### A target mean nearest-neighbour distance among crystals that contain germanium

We now seek, among 9 crystals that contain germanium, a crystal with a mean nearest-neighbour distance of 2.376 Å, allowing 0.030 Å. The mean nearest-neighbour distance is obtained with PET-OMAD-S in UPET for one candidate after another.

The following table lists the known mean atomic mass of every candidate.

| candidate | mean atomic mass (u) |
|---|---|
| SiGe2 (P-3m1) | 57.8 |
| NaLiTa2Ge2O10 (C2) | 43.6 |
| GeSnPb2 (P-4m2) | 151.4 |
| Sc2GeTe4 (Cmme) | 96.1 |
| GeTe2 (rutile) | 109.3 |
| AlGePbH (P3m1) | 77.0 |
| Ca2AgGe (Amm2) | 65.2 |
| SiGe2Pb (Pmn2_1) | 95.1 |
| CoGe (P2_13) | 65.8 |

Within crystals that contain germanium, earlier results show a higher mean atomic mass mostly paired with a larger mean nearest-neighbour distance, and this is what guides the choice here.

First we calculate Ca2AgGe, which gives 2.905 Å.

This is too high, so the next candidate should have a lower mean atomic mass: NaLiTa2Ge2O10, with a mean atomic mass of 43.6 u. It gives 1.854 Å.

A linear estimate from the last two results places the target near a mean atomic mass of 54.3 u. The closest candidate left is SiGe2, with 57.8 u. It yields 2.395 Å.

Its result lies within the tolerance of the target, so this is the crystal sought, found after three runs.